The biaxial strain in the (100) plane at which W2MoSi6 (C222) reaches a target maximum zone-centre phonon frequency without LO shift

For W2MoSi6 (C222), the biaxial strain in the (100) plane is to be found at which the maximum zone-centre phonon frequency without LO shift comes to 407 cm⁻¹ ± 2 cm⁻¹. Each setting is calculated with r2SCAN in the unnamed plane-wave code. We can perform runs at -2.4, -1.2, 0, +1.2 and +2.4 %, but at no other settings.

A first calculation at −2.4 % returns 458 cm⁻¹. The value obtained at the extreme setting used first is too high. This leaves only the settings on one side to be examined, beginning with 0 %, for which the calculation gives 424 cm⁻¹. A straight line through the last two runs reaches the target at about +1.2 %. The nearest available setting is +1.2 %, which gives 408 cm⁻¹. The deviation from the target is now within the tolerance. The search therefore ends after three runs.